The task is to find, among 12 crystals of space group C2, a crystal whose minimum direct gap is 1.281 eV. A deviation of 0.300 eV is allowed. The calculations use HSE06 in the unnamed code, one crystal after another. The atomic positions and cells had already been relaxed with PBEsol.

The table lists the known mean atomic mass of each candidate.

| candidate | mean atomic mass (u) |
|---|---|
| Si6Ge7Sn | 56.8 |
| Cd2Ge2Sb3P | 95.8 |
| Hf3GeO8 | 61.3 |
| Si2GeO6 | 25.0 |
| B3BiO6 | 33.7 |
| Si2SnO6 | 30.1 |
| HfSi2O6 | 36.7 |
| CsCuH2O2 | 38.4 |
| Cd2Si2Sb3P | 84.7 |
| Cd2Sn2Sb3P | 107.3 |
| Y2TaNbO8 | 48.3 |
| KCuH2O2 | 22.8 |

To choose, we look at earlier results for crystals of space group C2. There, a smaller minimum direct gap mostly goes with a higher mean atomic mass.

1. Start with KCuH2O2. Its minimum direct gap is 4.517 eV.
2. We are too high. A crystal with a higher mean atomic mass should help. Hf3GeO8 has 61.3 u and gives 6.033 eV.
3. The value for Hf3GeO8 went away from the target. The mean atomic mass is clearly not the only factor. The search continues. We are too high. A crystal with a higher mean atomic mass should help. Cd2Sn2Sb3P has 107.3 u and gives 0.343 eV.
4. Fit a straight line to the last two results. The target then lies at a mean atomic mass of roughly 99.7 u. So we take Cd2Ge2Sb3P, whose mean atomic mass is 95.8 u. It gives 0.455 eV.
5. We are too low. A crystal with a lower mean atomic mass should help. Cd2Si2Sb3P has 84.7 u and gives 1.122 eV.

This is the crystal sought. We found it after five runs.